Which of 10 crystals of space group I-4 has a band gap of 6.27 eV, within 0.20 eV? The band gap was calculated for one candidate at a time with revTPSS in VASP 6.6.1. Before these calculations, all structures were relaxed with r2SCAN. The table below lists the mean atomic mass of each candidate, which is already known.

```
candidate	mean atomic mass (u)
In2HgTe4	134
BPO4	18
BPS4	28
AlPO4	20
SiGeO4	27
ZrHfTi2O8	41
Zn2SiSnBi4	139
ZrHf2TiO8	52
GaPO4	27
Zn2SiSnAs4	72
```

The selection is guided by earlier results for crystals of space group I-4: in these, a higher mean atomic mass mostly goes with a smaller band gap.

The search begins with In2HgTe4, which gives 0.72 eV.

The value lies below the target. ZrHfTi2O8, whose mean atomic mass is lower at 41 u, is therefore calculated next and gives 3.36 eV.

The next candidate is BPO4, selected for its lower mean atomic mass of 18 u, since the previous value was too low. Its result is 7.83 eV.

To lower the result, a candidate with a higher mean atomic mass is needed. SiGeO4, at 27 u, gives 5.18 eV.

The last two results define a straight line. It reaches the target at a mean atomic mass of about 23 u. Among those left, AlPO4 is closest, at 20 u, and gives 6.23 eV.

This is the crystal that was looked for, and the search concludes after five runs.